Selecting one of the crystals of space group C2/c by its formation energy

Which of 10 crystals of space group C2/c has a formation energy of -0.8212 eV/atom, within 0.0800 eV/atom? To answer this, we calculate the formation energy of one candidate after another with PBE in Quantum ESPRESSO.

The volume per atom of each candidate is known from earlier calculations and is listed in the following table.

```
candidate,volume per atom (Å³)
NaAlSi2O6,10.450
BaSe2,34.070
LiNbO3,12.372
BaS2,30.118
NaLiAg2O2,14.822
TiSiGe,15.142
Na2LiAgO2,15.338
HfSi2O6,13.086
Li2PbO3,11.126
Al2SiO5,8.725
```

For crystals of space group C2/c, earlier results indicate that the formation energy is mostly higher where the volume per atom is larger. The choice of candidate is guided accordingly. The first calculation, for TiSiGe, yields a formation energy of -0.4663 eV/atom. This is too high, so a crystal with a smaller volume per atom is taken next: LiNbO3, with a volume per atom of 12.372 Å³. It gives -2.5284 eV/atom. Joining the last two results by a straight line, we expect the target at a volume per atom of roughly 14.665 Å³. Among the candidates left, NaLiAg2O2 (14.822 Å³) is nearest, and its result is -0.8448 eV/atom. The result matches the target of -0.8212 eV/atom within the tolerance, so this is the crystal we were looking for.